The aim is a uniaxial stress of 5.3 GPa for GaN (wurtzite), within 0.5 GPa. The strain along [0001] under uniaxial stress required is searched for with PET-OMat-S in UPET. Calculations are available for -1.6, -0.8, +0.8 and +1.6 % only.

A first run at +0.8 % gives 2.6 GPa. It is known that more stretching needs more tensile stress. As the current value is too low, +1.6 % is run next and gives 5.2 GPa. The target is thus met within the tolerance after two runs.